Here is the search for a density of 3.9 g/cm³, within 0.3 g/cm³, among 9 crystals of space group P4/mmm. Each candidate was calculated in turn with PBE in VASP. Each candidate's mean atomic mass was known in advance:

| candidate | mean atomic mass (u) |
|---|---|
| SnS3 | 54 |
| Sc3Ir4P | 117 |
| Al2BAs2 | 43 |
| MgZnO4 | 26 |
| GeSn3P | 92 |
| WBO4 | 43 |
| W3Si2 | 122 |
| Al2Rh | 52 |
| DyRhN2 | 73 |

Earlier results for crystals of space group P4/mmm show that those with a higher mean atomic mass mostly have a higher density as well, so I used that to guide the choice. First up was SnS3, with a result of 4.8 g/cm³. With the result too high, Al2BAs2 came next because of its lower mean atomic mass (43 u). It gave 3.9 g/cm³. This one fits, and the search ended after two runs.